Selecting by density among crystals of space group R32

My question here is which of 12 crystals of space group R32 reaches a density of 12.84 g/cm³, with a tolerance of 0.30 g/cm³. I answered it by calculating candidates one after another with MACE-MPA-0 in MACE.

The following table shows the mean atomic mass for each candidate, known in advance.

<table>
<tr><th>candidate</th><th>mean atomic mass (u)</th></tr>
<tr><td>LiCuOs2O6</td><td>54.69</td></tr>
<tr><td>HfZnO3</td><td>58.37</td></tr>
<tr><td>Ta2MoN3</td><td>83.31</td></tr>
<tr><td>NaLiTa2O6</td><td>48.78</td></tr>
<tr><td>SrNbAl2O6</td><td>33.05</td></tr>
<tr><td>SrZr3O6</td><td>45.73</td></tr>
<tr><td>AlBiO3</td><td>56.79</td></tr>
<tr><td>SnO2</td><td>50.24</td></tr>
<tr><td>RbLiNb2O6</td><td>37.42</td></tr>
<tr><td>Ni3S2</td><td>48.04</td></tr>
<tr><td>Ta3Nb3Ge2</td><td>120.85</td></tr>
<tr><td>LaGa2BiO6</td><td>58.33</td></tr>
</table>

Earlier results for crystals of space group R32 show that those with a higher mean atomic mass mostly have a higher density. I use this to guide the choice of the next candidate.

1. The first candidate is AlBiO3, with a density of 7.55 g/cm³.
2. Since the value falls short of the target, the next candidate should have a higher mean atomic mass. I chose Ta2MoN3 (83.31 u) and obtained 13.03 g/cm³.

With this, I have found the crystal sought. The search took two runs.